A target mean nearest-neighbour distance among crystals of space group F-43m

Which of 8 crystals of space group F-43m has a mean nearest-neighbour distance of 2.6578 Å, within 0.0200 Å? The mean nearest-neighbour distance is calculated with LDA in Quantum ESPRESSO 7.5, one candidate at a time.

The mean atomic mass of each candidate is known in advance, as the table shows:

```
candidate,mean atomic mass (u)
ZrTaV4,79.3
Li2GaPt,69.7
HfTaAl4,77.9
Li2PtSb,82.7
CsKCrF6,37.6
TiAlCuIr,82.7
CsKWF6,52.2
CsKMoF6,42.4
```

The choice of candidates draws on a trend seen in crystals of space group F-43m. There, a higher mean atomic mass mostly goes with a larger mean nearest-neighbour distance.

The search opens with Li2PtSb. Its mean nearest-neighbour distance is 2.6913 Å. The result is too high. The next pick is ZrTaV4, with a lower mean atomic mass of 79.3 u. It returns 2.6460 Å. It lies within the tolerance, so this is the crystal that was sought. The search took two runs.